Electron affinity of SnO2 (rutile) as a function of thickness of a film with (100) faces

The aim is to find the thickness of a film with (100) faces for which SnO2 (rutile) has an electron affinity of 6.39 eV, to within 0.02 eV. Calculations with PBE, carried out in Quantum ESPRESSO, serve this purpose. Results can be obtained at 4.8, 7.2, 9.6 and 12 Å, and at no other settings.

The search begins at 12 Å, where the result is 6.63 eV. At the limit of the range the value obtained was higher than required. The search therefore moves inward to 7.2 Å, for which the calculation gives 6.38 eV. The target is thereby reached within the tolerance, and the search closes after two runs.